Among 11 crystals of space group P3m1 that contain sulfur, we look for a shear modulus of 14 GPa, within 1 GPa. Calculations with PET-OMat-S in UPET 0.3.1 test the candidates one after another. Each candidate has a known mean nearest-neighbour distance. These values come from earlier calculations and are listed below.

\begin{tabular}{lr}
\hline
candidate & mean nearest-neighbour distance (Å) \\
\hline
Zn3Cd3SeS5 & 2.42 \\
Zn6Se5S & 2.45 \\
Zn6TeS5 & 2.38 \\
Hg4Se3S & 2.67 \\
In2CS & 2.30 \\
Ga2CS & 2.09 \\
Cd6TeS5 & 2.59 \\
Mg2Hg4Te3S3 & 2.65 \\
Zn2BeSe2S & 2.33 \\
MgZn2CdS4 & 2.41 \\
Cu8Se3S5 & 2.27 \\
\hline
\end{tabular}

The choice is guided by earlier results. In crystals of space group P3m1 that contain sulfur, a larger mean nearest-neighbour distance mostly comes with a lower shear modulus.

1. Candidate one is MgZn2CdS4. Its calculated shear modulus is 23 GPa.
2. Too high. We move to a larger mean nearest-neighbour distance and pick Cd6TeS5 (2.59 Å). The result is 16 GPa.
3. The linear estimate is a mean nearest-neighbour distance of about 2.64 Å. Nearest among the rest is Mg2Hg4Te3S3, with 2.65 Å. Its result is 14 GPa.

This is within the tolerance. It is the crystal we were looking for.